There are 11 crystals of space group I4mm that contain germanium to choose from. The aim is a mean nearest-neighbour distance of 2.7599 Å, within 0.0070 Å. Candidates are calculated one after the other with r2SCAN in the unnamed plane-wave code. The mean atomic mass requires no new calculation. The table shows it for every candidate.

```
candidate,mean atomic mass (u)
MoSiGe,65.6
SrIrGe3,99.5
Ge4SnTe2S3,76.1
SrRhGe3,81.7
BaAuSi2Ge,92.6
HfTi3Ge2,77.9
TiWGe,101.4
SrAgGe3,82.7
ZrTiGe2O6,38.0
BaAl2AuGe,92.2
VSiGe,50.6
```

The choice is guided by a trend. For crystals of space group I4mm that contain germanium, those with a higher mean atomic mass mostly show a larger mean nearest-neighbour distance. We begin with VSiGe. The result is 2.5830 Å. The value is too low. A higher mean atomic mass is called for, so MoSiGe comes next (65.6 u). The result is 2.6146 Å. Too low. We move to a higher mean atomic mass and select HfTi3Ge2, with 77.9 u. There the value is 2.6866 Å. A linear estimate from the last two results points to a mean atomic mass near 90.4 u. The closest candidate left is BaAl2AuGe, with 92.2 u. Its value is 2.7581 Å. This is the crystal we were looking for.